At which biaxial strain in the (001) plane does the volume per atom of Al2GaN3 (Cmc2_1) reach 10.532 Å³, within 0.020 Å³? Calculations with PBEsol in Quantum ESPRESSO 7.5 are used to find out. The accessible settings are limited to -2.4, -1.6, -0.8 and 0 %.

Starting at 0 %, the calculation returns 10.778 Å³.

It is established that stretching a crystal usually gives it more volume. With the value so far too high, the search continues at −0.8 %. The result is 10.652 Å³.

The last two runs, joined by a straight line, meet the target near −1.56 %. Of the available settings, −1.6 % is closest. It gives 10.525 Å³.

This is within the tolerance, and the search ends.